Search among 9 crystals of space group P2/c for a bulk modulus of 192 GPa, within 6 GPa. Each candidate is calculated separately with PET-OMAD-S, using UPET.

The table gives the formation energy of the candidates, taken from earlier calculations.

| candidate | formation energy (eV/atom) |
|---|---|
| Mg2ZnSi2 | 0.055 |
| YScAlN3 | -1.609 |
| HfTiSi4 | -0.626 |
| Ta2Pd5Ir5 | -0.369 |
| SrCaSi4 | -0.424 |
| TaNbSb4 | -0.261 |
| SiGeSn2 | 0.156 |
| CsKPtC2 | -0.036 |
| TaAsP | -0.633 |

In earlier results for crystals of space group P2/c, the formation energy and the bulk modulus mostly move in opposite directions: a higher formation energy, a lower bulk modulus. This trend guides the search among the candidates.

The search begins with CsKPtC2, which gives 40 GPa. Too low, so a lower formation energy is chosen: YScAlN3, at -1.609 eV/atom. Result: 190 GPa. The result is within the tolerance, so this is the crystal that was looked for.